At which biaxial strain in the (0001) plane does the mean nearest-neighbour distance of Si4Ge5Sn (R3m) reach 2.4234 Å, within 0.0010 Å? Runs with MACE-MPA-0 in MACE answer this. The available settings are -3, -2, -1 and 0 %. No other setting can be run.

First, 0 %: the run gives 2.4330 Å.

It is known that stretching a crystal usually moves its atoms apart. Because the current value is too high, the next run used −2 % and obtained 2.4234 Å. This is within the tolerance. The search is complete after two runs.